# Control of the lattice parameter c of Ge3Sn (Pmn2_1) by way of the share of Ge replaced by B

The task is to determine the share of Ge replaced by B that brings the lattice parameter c of Ge3Sn (Pmn2_1) to 5.731 Å ± 0.009 Å, by calculations with PET-MAD-S 1.6 in UPET. Only the settings 0, 4.17, 8.33 and 16.67 % can be computed.

Starting at 0 %, the calculation returns 5.914 Å.

A value too high at the extreme setting leaves settings on one side only. Of these, 8.33 % comes next. Its result is 5.790 Å.

The last step went the right way but not far enough. The next run, at 16.67 %, gives 5.737 Å.

The target was 5.731 Å. This result is within the tolerance, so no further run is needed.